**A target mean nearest-neighbour distance for Fe3OsB4 (Pm) and the biaxial strain in the (001) plane that yields it**

This search concerns Fe3OsB4 (Pm). We want its mean nearest-neighbour distance to come to 1.992 Å, within 0.001 Å, by choosing the biaxial strain in the (001) plane. Each setting is calculated with PET-OMat-S in UPET. The calculations can be done only at -1, 0, +1 and +2 %.

We start at -1 %. The result is 1.974 Å.

Our value is too low. It is known that stretching a crystal usually moves its atoms apart. This points to +1 % as the next setting. With +1 %, the value is 1.992 Å.

The value lies within the tolerance. We stop after two runs.